This search runs through 11 crystals that contain titanium, one calculation at a time, until one has a shear modulus of 42.71 GPa, within 5.00 GPa. All calculations use PET-MAD-S 1.6 in UPET 0.3.1. Earlier calculations already provide the formation energy of each candidate, as listed below.

\begin{tabular}{lr}
\hline
candidate & formation energy (eV/atom) \\
\hline
Ti2RuMo (P4/mmm) & -0.4703 \\
Ti2VC3 (I4/mmm) & -0.8927 \\
TiTaW2 (Pmmm) & -0.0677 \\
HfTiC2 (P4/nmm) & -1.0474 \\
Ti4Si3Ge (P2/m) & -0.5203 \\
Hf2TiCN2 (Pm) & -1.7015 \\
Hf3Ti3CN5 (P2/m) & -1.8189 \\
Ti3AlGe2 (P6\_3/mmc) & -0.3170 \\
HfTi2NbN4 (P2/m) & -1.7560 \\
ZrTi2WC4 (I-4m2) & -0.7641 \\
TiAl4Mo (Amm2) & -0.3548 \\
\hline
\end{tabular}

In earlier results for crystals that contain titanium, the formation energy and the shear modulus have mostly moved in opposite directions, so that a higher formation energy meant a lower shear modulus. The search follows this trend.

Starting with Hf3Ti3CN5, we find a shear modulus of 150.48 GPa.

The result is above the target. Turning to a crystal with a higher formation energy, we pick Ti4Si3Ge (−0.5203 eV/atom) and get 39.86 GPa.

With this, the target of 42.71 GPa is met within the tolerance, and the search among the crystals is over.